### Matching the bulk modulus to a target across crystals that contain calcium

One of 11 crystals that contain calcium is wanted whose bulk modulus is 125 GPa within 5 GPa. The bulk modulus comes from MACE-MPA-0+D3(BJ) runs in MACE 0.3.16, one crystal per run. Earlier calculations give the following formation energies for the candidates.

| candidate | structure | formation energy (eV/atom) |
|---|---|---|
| CaMg2Hg3O6 | C2/m | -1.785 |
| Ca6Si2SO | C2/m | -1.287 |
| Ca2PtO4 | Pbam | -2.241 |
| SrCaO2 | P-3m1 | -3.094 |
| Ca2TiSnO6 | P4/mmm | -2.824 |
| Ba2CaTi3O9 | P-3m1 | -3.305 |
| CaLiGeHO4 | P2_1 | -2.287 |
| SrCaOsH6 | F-43m | -0.675 |
| CaZn3O4 | Amm2 | -1.890 |
| CaMg7Si4 | P-43m | -0.153 |
| Ca3Ag3As2P | P-62m | -0.810 |

In earlier results for crystals that contain calcium, formation energies and bulk moduli mostly move in opposite directions: a higher formation energy, a lower bulk modulus. The selection follows this trend.

First run: CaZn3O4, giving 111 GPa. Too low, so next comes a crystal with a lower formation energy: Ca2PtO4, at -2.241 eV/atom. It gives 127 GPa. This is the crystal that was looked for. Total: two runs.